Which of 11 crystals with the rock-salt structure has a volume per atom of 15.26 Å³, to within 0.90 Å³? To answer this, the volume per atom is calculated candidate by candidate with RPBE, using VASP. Already available for every candidate is the mean atomic mass, listed in the following table.

```
candidate,mean atomic mass (u)
TiC,29.9
PtSb,158.4
LiH,4.0
InHg,157.7
PtRh,149.0
NaH,12.0
PbTe,167.4
LaS,85.5
PbSe,143.1
InTe,121.2
HfN,96.2
```

Since earlier results for crystals with the rock-salt structure show a larger volume per atom mostly accompanying a higher mean atomic mass, this relation serves as a guide in the search. The calculation for PtSb, the first candidate, yields 21.68 Å³. The result is above the target, so we continue with InTe, a candidate with a lower mean atomic mass (121.2 u), and obtain 32.41 Å³. Against the expectation, the value for InTe lies further from the target, which shows that the mean atomic mass does not determine the outcome by itself. We proceed with the search. To bring the value down toward the target, a crystal with a lower mean atomic mass is chosen next: NaH, at 12.0 u, which gives 14.95 Å³. That agrees with the target of 15.26 Å³ closely enough, so this is the crystal in question, and the search stops.